The question addressed was which of 11 crystals of space group P-3m1 would have a minimum direct gap of 1.530 eV with a tolerance of 0.070 eV. Calculations with WC in GPAW were performed on one candidate at a time. Structural relaxation had been carried out separately, with PBEsol, prior to these calculations.

The mean atomic mass of each candidate was already known and is listed in the following table.

\begin{tabular}{lr}
\hline
candidate & mean atomic mass (u) \\
\hline
K2PdC2 & 41.7 \\
CaBe2Sb2 & 60.3 \\
Sr2NiPtO6 & 52.5 \\
CaBe2As2 & 41.6 \\
K2Al2Sb2O7 & 37.5 \\
CaMg2N2 & 23.3 \\
CaBe2N2 & 17.2 \\
ScGaCu2O4 & 38.2 \\
AlGaCu2O4 & 36.0 \\
CaBe2P2 & 24.0 \\
Mg3Sb2 & 63.3 \\
\hline
\end{tabular}

Among crystals of space group P-3m1, a higher mean atomic mass had been found mostly to go with a smaller minimum direct gap in earlier results. The search made use of this trend.

1. Starting with AlGaCu2O4, the calculation gave 2.122 eV.
2. Being too high, the result led to the choice of K2PdC2, a crystal with a higher mean atomic mass of 41.7 u, which yielded 1.352 eV.
3. By a linear estimate from the two latest results, the target corresponds to a mean atomic mass of about 40.4 u. The closest remaining candidate, CaBe2As2 at 41.6 u, yielded 1.340 eV.
4. Against the expected tendency, CaBe2As2 gave a value further from the target, so the mean atomic mass could not account for everything. To raise the result, a candidate with a lower mean atomic mass was selected, namely ScGaCu2O4 (38.2 u). It gave 1.529 eV.

This crystal satisfied the requirement of 1.530 eV, and the search closed after four runs.